Screening crystals that contain aluminium by band gap

Search among 10 crystals that contain aluminium for a band gap of 0.207 eV, within 0.050 eV. Each candidate is calculated separately with PBEsol, using VASP. Earlier calculations give the mean nearest-neighbour distance for each candidate, as listed below.

```
candidate    structure  mean nearest-neighbour distance (Å)
AlMo3            Fm-3m                                2.696
Al5Cd3            P2/m                                2.875
Ti2Al5Co        P4/mmm                                2.668
Al4GaAsP4           Cm                                2.374
Al2GaIn3Sb6         C2                                2.709
Al5Ni4Cu         P-6m2                                2.465
Al2CuAg2Ir       P-4m2                                2.486
Al5SbAs2P2        Imm2                                2.446
Al2InBN4          P3m1                                1.798
Y2Al3N5           Immm                                2.125
```

Among crystals that contain aluminium, a larger mean nearest-neighbour distance has mostly gone with a smaller band gap in earlier results. The search uses this as a guide. Al2InBN4 is calculated first and gives 1.187 eV. The value is above the target. The next candidate, Al4GaAsP4, has a larger mean nearest-neighbour distance of 2.374 Å and yields 1.353 eV. Al4GaAsP4 breaks the rule of thumb: its result is further from the target. Other factors than the mean nearest-neighbour distance matter here. The search continues. Since the value exceeds the target, we move to a larger mean nearest-neighbour distance and take Al2GaIn3Sb6, whose mean nearest-neighbour distance is 2.709 Å. The result is 0.204 eV. The result is within the tolerance, so this is the crystal that was looked for.